### Pressure as a means to set the band gap of H4C8N (P-1)

We determine, with DD-PBE0 in VASP, the pressure at which H4C8N (P-1) attains a band gap of 2.75 eV to within 0.04 eV. The underlying crystal structures were obtained by relaxation with HSE06+D3. Calculations are available only at 0, 1, 2, 3 and 4 GPa.

A first calculation at 0 GPa yields 3.17 eV. An end setting was tried first, and its result exceeded the target. Settings on one side are left, so 1 GPa is run next, yielding 2.90 eV. Linear estimation puts the target at about 1.6 GPa. The nearest setting available is 2 GPa, giving 2.72 eV. This meets the target of 2.75 eV within tolerance, ending the search after three runs.